The question is which of 9 crystals that contain gallium has a minimum direct gap of 1.277 eV, within 0.040 eV. I calculated candidates one at a time using revPBE+D3(BJ) in VASP. Structure relaxation was done earlier with PBE+D3(BJ), and I kept those structures here. For each candidate the mean atomic mass is already known and given here.

| candidate | structure | mean atomic mass (u) |
|---|---|---|
| GaIn3Se2S2 | P3m1 | 79.5 |
| Ga2TeSe | P3m1 | 86.5 |
| GaSe | P-6m2 | 74.3 |
| GaIn3Se4 | P3m1 | 91.3 |
| GaIn3S4 | P3m1 | 67.8 |
| ZnGa2S4 | R-3m | 47.6 |
| AlGa2InS6 | Cm | 47.4 |
| GaIn3Te4 | P3m1 | 115.6 |
| Ga2SeS | P-6m2 | 62.6 |

For crystals that contain gallium, earlier results point to a pattern: a higher mean atomic mass usually comes with a smaller minimum direct gap. That is what I went by here.

1. First candidate: Ga2SeS, with 1.135 eV.
2. Below the target, so I went to a lower mean atomic mass. ZnGa2S4 (47.6 u) gives 1.265 eV.

This crystal fits the target within the tolerance, and I stopped the search after two runs.